Using SIESTA and vdW-DF-C09, we search for the pressure at which Na2La2SbCl5 (I4/mmm) reaches a density of 3.25 g/cm³ within 0.01 g/cm³. Calculations are available only at the following settings: 0, 0.5, 1 and 2 GPa.

Starting at 0 GPa, the calculation yields 3.18 g/cm³. Recall that pressure raises the density. The value so far being too low, the next run takes 0.5 GPa, and the result is 3.25 g/cm³. Here the result meets the target within the tolerance, and the search is complete after two runs.